### A scan over the biaxial strain in the (001) plane to reach a wanted mean nearest-neighbour distance for BaSrZrSnO6 (F-43m)

The question here is at which biaxial strain in the (001) plane the mean nearest-neighbour distance of BaSrZrSnO6 (F-43m) reaches 2.253 Å, within 0.002 Å. We answer it with SevenNet-l3i5+D3(BJ) calculations in SevenNet. Runs can be done at -1.2, 0, +1.2 and +2.4 %, but not at any setting in between or beyond.

A first calculation at 0 % yields 2.246 Å. The value we have is too low, and we know that stretching a crystal usually moves its atoms apart. That points us to +1.2 %. This run gives 2.252 Å. That meets the target of 2.253 Å. The search is complete after two runs.